# Screening of crystals of three elements for a chosen Debye temperature

Among 12 crystals of three elements, one with a Debye temperature of 423.8 K, within 10.0 K, was sought by calculating candidates in sequence with UPET and PET-OMat-S.

The following table gives the known mean atomic mass for every candidate.

| candidate | structure | mean atomic mass (u) |
|---|---|---|
| Pt2SiGe | Pmma | 122.72 |
| TlMo6Te8 | R-3 | 120.06 |
| InNi4Ge | P-6m2 | 70.37 |
| VCo4Si | Pmc2_1 | 52.46 |
| TiMoN2 | P312 | 42.96 |
| In3AsP2 | Imm2 | 80.22 |
| NdIrGe3 | I4mm | 110.87 |
| MgHfAs2 | I-42d | 88.16 |
| AlNi6Pt | P4/mmm | 71.78 |
| TaCrN2 | P4/mmm | 65.24 |
| Ni5RhMo2 | Amm2 | 73.53 |
| ScNbSi2 | Amm2 | 48.51 |

Among crystals of three elements, a higher mean atomic mass has mostly gone with a lower Debye temperature in earlier results. This guided the choice of candidates.

A first calculation for In3AsP2 gave 270.4 K. To bring the value up, I chose VCo4Si, whose mean atomic mass is lower at 52.46 u. Its result was 508.6 K. A straight line through the last two results put the target at a mean atomic mass of about 62.34 u. Of the remaining candidates, TaCrN2 came nearest (65.24 u) and gave 473.4 K. The value was too high. Ni5RhMo2 has a higher mean atomic mass (73.53 u) and gave 432.9 K. That places the crystal within the tolerance, and the search among the candidates ended there.